Question: which pressure gives Cs2LiYCl6 (Fm-3m) a minimum direct gap of 4.88 eV, within 0.01 eV? It is answered by runs with PBE in the unnamed code. Results can be obtained for 0, 1.5, 3 and 6 GPa, and for no other settings.

To begin, 0 GPa is tried, giving 4.94 eV. Result of the first run: too high, at an extreme setting. That leaves the settings on one side only. Next: 1.5 GPa, which gives 4.91 eV. From the last two runs, a linear estimate gives about 3.0 GPa. Of the settings available, 3 GPa is nearest: 4.88 eV. That result is close enough to the target of 4.88 eV, and the search stops after three runs.